Searching crystals of space group P-43m for a target band gap

This page records a search among 11 crystals of space group P-43m for a band gap of 0.809 eV (tolerance 0.100 eV). Calculations were done one by one with r2SCAN+D4 in the unnamed code.

For each candidate, the mean nearest-neighbour distance from earlier calculations is as follows.

| candidate | mean nearest-neighbour distance (Å) |
|---|---|
| Al3InN4 | 1.933 |
| Mg3Cd3As4 | 2.681 |
| Cu4SO | 1.880 |
| GaIn3As4 | 2.534 |
| Cu3AsS4 | 2.263 |
| AlIn3N4 | 2.002 |
| Al3BAs4 | 2.262 |
| Al3BP4 | 2.167 |
| Al3BN4 | 1.736 |
| Cd4SeS3 | 2.553 |
| Zn4SeS3 | 2.345 |

Earlier results for crystals of space group P-43m show that those with a larger mean nearest-neighbour distance mostly have a smaller band gap. I used this to guide the choice.

The first candidate is Cu3AsS4, and its band gap comes out as 0.000 eV.

That is too low, so next is a crystal with a smaller mean nearest-neighbour distance: AlIn3N4, with 2.002 Å. It gives 0.872 eV.

This crystal fits the target within the tolerance, and I stopped the search after two runs.